# The biaxial strain in the (100) plane required for a prescribed minimum optical phonon frequency in GaCd2CuS4 (I-42m)

I ask at which biaxial strain in the (100) plane the minimum optical phonon frequency of GaCd2CuS4 (I-42m) reaches 56 cm⁻¹, within 1 cm⁻¹, and answer this with PET-MAD-S 1.6 calculations in UPET. For this question I was limited to -3.6, -2.4, -1.2 and 0 %.

I start at 0 % and obtain 61 cm⁻¹.

My first result, obtained at one limit of the settings, exceeded the target. With only one direction left to explore, I ran -1.2 % next and obtained 59 cm⁻¹.

Moving on in the same direction to -2.4 %, since the last step fell short, I find 56 cm⁻¹.

This is close enough to 56 cm⁻¹ to meet the tolerance, and I stopped there.